Finding a crystal with a set maximum zone-centre phonon frequency without LO shift among crystals that contain gallium

Which of 10 crystals that contain gallium has a maximum zone-centre phonon frequency without LO shift of 725.3 cm⁻¹, within 20.0 cm⁻¹? The search answers this by calculating one candidate at a time with PET-OMAD-S in UPET 0.3.1.

The candidates and their known mean atomic mass are listed below.

```
candidate             mean atomic mass (u)
Al2Ga5Sb3As4 (R3m)                      76
ZrGa3 (Cu3Au type)                      75
AlGa6As5N2 (Cm)                         61
GaPt6Bi (P4/mmm)                       181
Al2GaSbAs2 (Cm)                         66
AlGa2In3As6 (P31m)                      80
ZnGaCu (Pmmm)                           66
LuGa3 (Cu3Au type)                      96
ScGaInN3 (Imm2)                         45
Sc2Al2Ga2InN7 (Imm2)                    35
```

Among crystals that contain gallium, a higher mean atomic mass mostly goes with a lower maximum zone-centre phonon frequency without LO shift. The search uses this to pick candidates.

A first calculation for AlGa2In3As6 yields a maximum zone-centre phonon frequency without LO shift of 322.9 cm⁻¹. The result is too low. So the search turns to a lower mean atomic mass. The choice is Sc2Al2Ga2InN7, at 35 u. Its result is 716.5 cm⁻¹. The tolerance is met. The search ends after two runs.